Our goal was a band gap of 0.845 eV, within 0.005 eV, for AlInAsP (Pmm2). The question was which biaxial strain in the (001) plane gave this, and we found out by calculation with PBE in ABINIT 10.8.3. We could only run calculations at -1.2, 0, +1.2 and +2.4 %, so we limited the search to these settings.

We started at 0 % and got 0.876 eV. The value was above the target, but a single run did not show the direction to move in. We tried +2.4 % next and got 0.808 eV. A straight line through the last two runs reached the target at about +1.1 %. The nearest setting available was +1.2 %, which gave 0.845 eV. The value lay within the tolerance, and the search was complete after three runs.